Which of the crystals that contain hafnium reaches the wanted Young's modulus

We searched 11 crystals that contain hafnium for one with a Young's modulus of 58.66 GPa, to within 10.00 GPa. Candidates were calculated one after the other with PET-OMat-S in UPET. For each candidate, the volume per atom is already known from earlier calculations, as listed below.

| candidate | structure | volume per atom (Å³) |
|---|---|---|
| Zr3HfSi4 | Pm | 17.58 |
| Hf2TiVMo8 | P-4m2 | 17.34 |
| SrHfSb2Te2 | P4mm | 29.07 |
| HfTa2Mo3C6 | Pm | 11.03 |
| Hf4CN2 | Cccm | 13.57 |
| HfCrGa4 | Pmmm | 16.67 |
| HfNbN2 | P-3m1 | 11.28 |
| Hf2GaSi | Pmn2_1 | 17.97 |
| Hf5P2CN2 | Cm | 14.45 |
| HfTa2SiC2 | P3m1 | 13.63 |
| HfSiC2 | P-4m2 | 13.23 |

Earlier results for crystals that contain hafnium show that those with a larger volume per atom mostly have a lower Young's modulus. We use this to guide the choice of candidates. We started with HfTa2Mo3C6, which gives 369.34 GPa. This is above the target, so we turned to SrHfSb2Te2, whose volume per atom of 29.07 Å³ is larger. Its result is 57.27 GPa. This crystal satisfies the target of 58.66 GPa, which ends the search.